At which biaxial strain in the (0001) plane does the volume per atom of SiGe4Sn3 (P3m1) come to 27.78 Å³, within 0.03 Å³? Calculations with PET-MAD-S 1.6 in UPET answer this. Only the settings 0, +0.5, +1 and +1.5 % are available for this search.

The search begins at 0 %, which yields 27.19 Å³. The current value is too low. It is known that stretching a crystal usually gives it more volume. This points the search to +0.5 %, and the run there gives 27.39 Å³. A linear estimate from the last two runs puts the target near +1.48 %. The run at +1.5 %, the closest setting available, gives 27.80 Å³. The value falls within the tolerance of the target, which ends the search.